## MnFeNi6 (P4/mmm): choosing the share of Ni replaced by Pt to reach a target volume per atom

Using PBE in VASP, we look for the share of Ni replaced by Pt at which the volume per atom of MnFeNi6 (P4/mmm) equals 11.29 Å³ to within 0.20 Å³. For this question the available settings are 0, 33.3, 41.7, 75 and 100 %. Intermediate values cannot be run.

Our starting point is 100 %, which gives 15.05 Å³. Because the first run already sat at the end of the range and came out too high, every remaining setting lies on one side of it. We therefore continued with 75 % and obtained 14.20 Å³. The result moved toward the target without reaching it. Going further, to 41.7 %, gives 12.96 Å³.

Still short of the target, though the direction is right. A run at 33.3 % gives 12.63 Å³. The last step went the right way but not far enough, so we go on to 0 %. It gives 11.26 Å³. That is close enough to the target of 11.29 Å³, and the search stops after five runs.